A maximum lasting d-shell moment of 0.74 μB, to within 0.10 μB, is the aim of a search among 12 crystals that contain gallium. Candidates are calculated one at a time with PBEsol+DMFT in w2dynamics. The crystal structures had been relaxed beforehand with r2SCAN. DMFT describes the paramagnet at 600 K.

For each candidate, the maximum instantaneous d-shell moment from earlier calculations is shown in the table.

```
candidate    structure  max. instantaneous moment of a d shell (μB)
GaFeCo2        Heusler                                        2.802
MgCr4Ga         P4/nmm                                        2.470
ZnCr4Ga         P4/nmm                                        2.258
GaFe3       Cu3Au type                                        2.320
GaCo         CsCl type                                        1.371
Ga2Ni9Ge         P-3m1                                        1.011
Ga2Co3Sn2         Immm                                        1.373
GaFe2Pt          F-43m                                        2.805
VMn2Ga         Heusler                                        2.607
VGaO4             P2/c                                        1.446
GaCu2AgSe4       I-42m                                        0.268
GaFe5             Cmmm                                        2.560
```

The choice is guided by earlier results for crystals that contain gallium, in which those with a larger maximum instantaneous d-shell moment mostly have a larger maximum lasting d-shell moment.

1. As the first candidate, GaCu2AgSe4 is calculated, and its maximum lasting d-shell moment comes out as 0.01 μB.
2. Too low a value is obtained, so the search moves to a larger maximum instantaneous d-shell moment. For Ga2Ni9Ge, with 1.011 μB, the result is 0.15 μB.
3. This is too low, so a crystal with a larger maximum instantaneous d-shell moment is taken next: VGaO4, with 1.446 μB. It gives 0.00 μB.
4. The result for VGaO4 moved away from the target, against the rule of thumb, so the maximum instantaneous d-shell moment is not all that counts. The search is continued. As the value is too low, ZnCr4Ga is calculated next, its maximum instantaneous d-shell moment being larger at 2.258 μB. The result is 0.78 μB.

The target is met by this crystal, so no further candidates are examined.